## Determination of the share of Na replaced by K at which NaCl (rock salt) attains a prescribed lattice parameter a

The aim is to find the share of Na replaced by K that brings the lattice parameter a of NaCl (rock salt) to 5.981 Å, within 0.030 Å. This is done by a sequence of calculations with PBEsol in Quantum ESPRESSO 7.5. The settings open to calculation are restricted to 0, 25, 50, 75 and 100 %.

A first calculation is made at 0 %, giving 5.608 Å. The first run was made at the outermost setting available, and the value it gave lies below the target. Only settings on one side therefore remain, and the next run is made at 25 %, which gives 5.810 Å.

A linear estimate from the last two runs places the target at about 46 %. The run is therefore made at 50 %, the nearest available setting, and yields 5.973 Å. With this result the target of 5.981 Å is reached within the tolerance, and the search is ended.